Control of band gap in KLaTiO4 (P4/nmm) by pressure

At which pressure does the band gap of KLaTiO4 (P4/nmm) reach 2.501 eV, within 0.005 eV? This is answered by calculations with PBEsol in VASP. Only the settings 0, 2.5, 5 and 7.5 GPa can be computed.

A first calculation at 2.5 GPa gives 2.441 eV. The value is too low. To learn which way it moves, a second run is made at 5 GPa, and the result is 2.473 eV. A straight line through the last two points puts the target near 7.2 GPa. We run at 7.5 GPa, the nearest available setting, and obtain 2.502 eV. This agrees with the target of 2.501 eV to within the tolerance, which ends the search after three runs.